For Cu (hcp), the pressure is adjusted until the volume per atom comes to 11.866 Å³, within 0.030 Å³. The volume per atom is calculated with PBE in Quantum ESPRESSO 7.5. Runs are available only at 0, 3, 6 and 9 GPa.

The first setting is 3 GPa. It gives 11.646 Å³.

So far the result is too low. Because pressure lowers the volume per atom, the search moved to 0 GPa. That run gave 11.874 Å³. This value lies close enough to the target of 11.866 Å³. The search is complete.